We search 14 crystals that contain zinc for a maximum zone-centre phonon frequency without LO shift of 178.32 cm⁻¹ within 20.00 cm⁻¹, running MACE-MPA-0 in MACE for one candidate after another. The volume per atom of each candidate is known from earlier calculations:

```
candidate          volume per atom (Å³)
Ca2ZnCdO4 (Cm)                     15.8
YZnAlPd (F-43m)                    18.4
ZnHgSe2 (P3m1)                     27.2
Zn3PbS4 (R3m)                      23.2
Zn2NCl (P-4m2)                     18.0
SrZnAl2As (P3m1)                   23.5
Mg2Zn2HgO5 (R3m)                   13.3
ZnBe3Se2S2 (P3m1)                  17.6
Zn5HgTeS5 (P3m1)                   22.3
Zn4Te2SeS (P2/m)                   20.8
MgZn5Se3S3 (Pm)                    22.5
Y2ZnSe4 (spinel)                   27.7
MgZn2CdTe4 (P3m1)                  32.8
La4ZnPdO8 (C2/m)                   15.7
```

For crystals that contain zinc, earlier results link a larger volume per atom to a lower maximum zone-centre phonon frequency without LO shift in most cases. This trend guides which candidate is tried next.

For Ca2ZnCdO4, the first candidate, the calculated maximum zone-centre phonon frequency without LO shift is 495.40 cm⁻¹. Above the target, so the search turns to a larger volume per atom. ZnHgSe2, at 27.2 Å³, yields 187.42 cm⁻¹. With this result, the sought crystal is found and the search is complete.